This search goes through 9 crystals of three elements to find one with a band gap of 5.84 eV within 0.20 eV. Candidates are calculated one by one using r2SCAN in the unnamed plane-wave code. The table below lists the mean atomic mass of each candidate, which is already known.

| candidate | structure | mean atomic mass (u) |
|---|---|---|
| BaTiO3 | Cm | 46.6 |
| Ba2SeS | R-3m | 96.4 |
| Ga4SbP3 | Pmm2 | 61.7 |
| KTaO3 | P4mm | 53.6 |
| NaGeBr3 | cubic perovskite | 67.1 |
| H7ClO3 | Cc | 8.2 |
| SrTiO3 | I4/mcm | 36.7 |
| K2PtH6 | Fm-3m | 31.0 |
| CoPdO2 | R-3m | 49.3 |

Among crystals of three elements, a higher mean atomic mass mostly goes with a smaller band gap, according to earlier results. That helps us decide which candidate to try.

1. The first candidate is KTaO3, and its band gap comes out as 2.63 eV.
2. That is too low, so we move to a crystal with a lower mean atomic mass: H7ClO3, at 8.2 u. It gives 5.89 eV.

That matches the target within the tolerance, and the search ends with this crystal.